Screening crystals of four elements by effective hole mass

Our target is an effective hole mass of 1.62 mₑ, with a tolerance of 0.09 mₑ, somewhere among 11 crystals of four elements. We calculate the candidates one by one with PBE in VASP 6.6.1. The relaxation of the structures was carried out with PBEsol, before the calculations reported here. The table below lists the band gap of every candidate, as known from earlier calculations.

```
candidate	band gap (eV)
LaYAl2O6 (I-42m)	3.7
MgZnGa4O8 (F-43m)	2.9
ZrTiSn2O6 (P4mm)	1.5
Hf2SiGeO8 (Immm)	1.6
AlGaIn2As4 (P-42m)	0.3
Al3GaIn2P6 (P-4m2)	1.6
YSc2In2N5 (R3m)	0.7
AlGaIn2S6 (R3)	1.0
Ca4SbPO (I4mm)	1.1
LiZnPO4 (I-4)	4.3
YSc2InN4 (I-4m2)	0.7
```

In earlier results for crystals of four elements, the effective hole mass has mostly been larger where the band gap is larger, so the band gap serves as a guide for picking candidates. First up is LiZnPO4, with a result of 2.83 mₑ. Too high, so we choose a smaller band gap. The next candidate is Hf2SiGeO8 (1.6 eV), which gives 1.68 mₑ. That settles it after two runs: this crystal is the one we were looking for.